Calculations with AM05 in VASP were used to determine the pressure at which the density of Ni3Si (Cu3Au type) reaches 8.322 g/cm³, within 0.010 g/cm³. No settings other than 0, 1.5, 3 and 6 GPa were considered in the calculations.

First, a run at 0 GPa is performed, giving 8.220 g/cm³. The next run used 1.5 GPa, which gave 8.270 g/cm³. This setting was chosen on the side indicated by physics, since pressure raises the density and the preceding value was too low. The last two runs, joined by a straight line, place the target at about 3.1 GPa. At 3 GPa, the nearest setting available, 8.319 g/cm³ is obtained. The target 8.322 g/cm³ is thereby reached within the tolerance, and no further runs were made.